This search seeks the biaxial strain in the (10-10) plane for which the volume per atom of InAs (wurtzite) equals 27.211 Å³ within 0.040 Å³. All runs are LDA calculations in VASP. Only the settings -0.8, 0, +0.8 and +1.6 % are available for calculation.

At +1.6 %, the first run yields 28.018 Å³. The last result was too high. The relevant physical fact is that stretching a crystal usually gives it more volume. Accordingly, +0.8 % was chosen next. This run gave 27.745 Å³. A linear estimate gives about -0.76 %. The nearest setting that can be used is -0.8 %. It gives 27.221 Å³. The deviation from 27.211 Å³ is within the tolerance. In total, the search took three runs.